# Tuning the volume per atom of Cu3HgC (Pm-3m) by biaxial strain in the (001) plane

Calculations with PBE in SIESTA were used to determine at which biaxial strain in the (001) plane the volume per atom of Cu3HgC (Pm-3m) came to 12.819 Å³, within 0.040 Å³. The calculations were restricted to the settings -2.4, -1.2, 0, +1.2 and +2.4 %, and no other values were accessible.

A first run was made at +2.4 % and gave 13.219 Å³.

The value so far was too high. Since stretching a crystal usually gives it more volume, the next run used 0 %, which gave 12.841 Å³. That value was close enough to 12.819 Å³, and no further runs were made. In total the search took two runs.